The aim is to find the thickness of a film with (110) faces at which BaB6 (Pm-3m) reaches a mean nearest-neighbour distance of 1.9147 Å, to within 0.0010 Å. We use MACE-MPA-0 calculations, run in MACE 0.3.16. The settings we can compute are limited to 6, 9, 12 and 15 Å.

At 6 Å, the first run gives 1.8927 Å. A first run at the outermost setting gave a value that was too low. The only way to go from there is toward the other end, so we tried 12 Å next and got 1.9144 Å. With that, the result is within the tolerance and the search is done.